Which of 13 bismuth-doped crystals that contain nitrogen has a change in volume per atom of 3.878 %, within 0.080 %? The change in volume per atom is calculated for one candidate at a time, with PBE in VASP 6.6.1. Earlier calculations give the distance to the site's neighbours of each candidate. The table lists these values.

| candidate | crystal structure | defect | mean distance to neighbours (Å) |
|---|---|---|---|
| HfTiCN | P4/mmm | Bi-doped, cell of 32 atoms | 2.396 |
| TiNb2MoN4 | P-6m2 | Bi-doped, cell of 32 atoms | 2.389 |
| HfTi2NbN4 | P3m1 | Bi-doped, cell of 32 atoms | 2.368 |
| Ta3WN4 | P-6m2 | Bi-doped, cell of 32 atoms | 2.408 |
| WMo3N4 | P-3m1 | Bi-doped, cell of 32 atoms | 2.442 |
| Zr2TiN3 | I4/mmm | Bi-doped, cell of 30 atoms | 2.386 |
| AlGa2As2N | Imm2 | Bi-doped, cell of 30 atoms | 2.636 |
| HfNbCN | R3m | Bi-doped, cell of 28 atoms | 2.406 |
| Ge2SiN4 | I-42d | Bi-doped, cell of 28 atoms | 2.197 |
| NbMoN2 | P6_3/mmc | Bi-doped, cell of 32 atoms | 2.503 |
| SiGeSnN4 | Pm | Bi-doped, cell of 28 atoms | 2.181 |
| Si2GeN4 | Imma | Bi-doped, cell of 28 atoms | 2.200 |
| Mg2SiSnN4 | I-4 | Bi-doped, cell of 32 atoms | 2.385 |

For bismuth-doped crystals that contain nitrogen, earlier results link the distance to the site's neighbours and the change in volume per atom. A larger distance to the site's neighbours mostly means a smaller change in volume per atom. The choice of candidates follows this rule.

We start with Bi-doped Si2GeN4, which gives 5.630 %.

The value exceeds the target. Bi-doped WMo3N4, whose distance to the site's neighbours is larger at 2.442 Å, is calculated next. It gives 3.572 %.

A straight line through the last two results puts the target at a distance to the site's neighbours of about 2.406 Å. Of the candidates left, Bi-doped HfNbCN comes nearest, with 2.406 Å. It gives 3.655 %.

Too low. A crystal with a smaller distance to the site's neighbours is next. Bi-doped HfTi2NbN4 has 2.368 Å and gives 4.250 %.

A straight line through the last two points suggests a distance to the site's neighbours of about 2.392 Å. The candidate left that comes nearest is Bi-doped TiNb2MoN4, with 2.389 Å. It gives 3.945 %.

With 3.945 %, Bi-doped TiNb2MoN4 meets the target. In total, five runs were made.